## Screening crystals with the zinc-blende structure for a chosen minimum direct gap

Target: a minimum direct gap of 4.065 eV (tolerance 0.100 eV) among 12 crystals with the zinc-blende structure. I run MS2 in VASP on one candidate after another.

Known mean atomic mass of each candidate:

| candidate | mean atomic mass (u) |
|---|---|
| SiGe | 50.4 |
| TiGe | 60.2 |
| CdTe | 120.0 |
| AlP | 29.0 |
| GaP | 50.3 |
| GaN | 41.9 |
| ZrC | 51.6 |
| SiC | 20.0 |
| TiC | 29.9 |
| InP | 72.9 |
| BP | 20.9 |
| ScAs | 59.9 |

In earlier results for crystals with the zinc-blende structure, mean atomic masses and minimum direct gaps mostly move in opposite directions, a higher mean atomic mass with a smaller minimum direct gap. That guides which candidate I try.

1. I start with BP: 4.204 eV.
2. Above target, so I go to AlP, with a higher mean atomic mass of 29.0 u, and get 4.056 eV.

This crystal meets the target of 4.065 eV, and the search is over.